### Matching a required volume per atom within a set of crystals that contain magnesium

Calculations with SevenNet-l3i5 in SevenNet were run one candidate at a time to find which of 16 crystals that contain magnesium gives a volume per atom of 23.73 Å³ within 0.60 Å³. The mean atomic mass of each candidate was already known and is listed below.

| candidate | mean atomic mass (u) |
|---|---|
| MgZnSeS (P3m1) | 50.2 |
| MgBeGe2As4 (I-4) | 59.8 |
| MgZn2CdO4 (Pm) | 41.4 |
| Mg5Hg3SeS7 (P3m1) | 64.2 |
| Mg3ZnF8 (Imm2) | 24.2 |
| Mg2Se3C2O3 (C2) | 35.8 |
| Mg2C2S3O3 (C2) | 21.7 |
| Mg3S2 (R32) | 27.4 |
| MgSc6HfO12 (C2) | 33.2 |
| MgZn2O3 (P-3m1) | 33.8 |
| MgZn2CdO4 (P2/m) | 41.4 |
| Mg5ZnO6 (R3) | 23.6 |
| Mg3CdS4 (P-43m) | 39.2 |
| KMg2BO3F2 (R32) | 20.5 |
| Mg4GeC (P4/mmm) | 30.3 |
| Mg6BiSbAs2 (Aem2) | 62.6 |

Earlier results for crystals that contain magnesium showed that those with a higher mean atomic mass mostly had a larger volume per atom. This trend was used to choose the next candidate.

The search started with MgZn2CdO4 (Pm), which gave 13.44 Å³. With the result too low, the search moved to a higher mean atomic mass: Mg5Hg3SeS7 (64.2 u), which gave 25.05 Å³. By linear estimate, the target corresponded to a mean atomic mass of about 61.6 u. Mg6BiSbAs2 was the closest remaining match at 62.6 u and gave 27.44 Å³. For Mg6BiSbAs2, the value went the wrong way despite the mean atomic mass. Other factors evidently played a part, and the search went on. With the result too high, the search moved to a lower mean atomic mass: MgZnSeS (50.2 u), which gave 23.45 Å³. This crystal fulfilled the target, 23.73 Å³, and the search ended after four runs.